The question here is what biaxial strain in the (110) plane brings the minimum direct gap of CdS (zinc blende) to 0.905 eV, to within 0.009 eV. Calculations with PBEsol in Quantum ESPRESSO answer it. The runs are limited to the following settings: 0, +0.75, +1.5 and +2.25 %.

At 0 % the result is 1.014 eV. The value from the first run is too high, and that run used the end setting of the range. So the only settings worth trying are on the opposite side. With +1.5 % the result is 0.902 eV. This one is inside the tolerance, and the search ends with two runs. Interpolated, the setting for exactly 0.905 eV is about +1.460 %.